Here I determine the biaxial strain in the (111) plane at which MgTe2 (Pa-3) reaches a mean nearest-neighbour distance of 2.8319 Å, within 0.0010 Å, by calculation with MACE-MPA-0 in MACE 0.3.16. I can only carry out calculations at -1.5, 0, +1.5 and +3 % and at no other setting.

My first calculation is at 0 %, and the result is 2.8445 Å.

-1.5 % is the next setting I try, because the value is too high and stretching a crystal usually moves its atoms apart. It yields 2.8321 Å.

The result lies within the tolerance, and I end the search.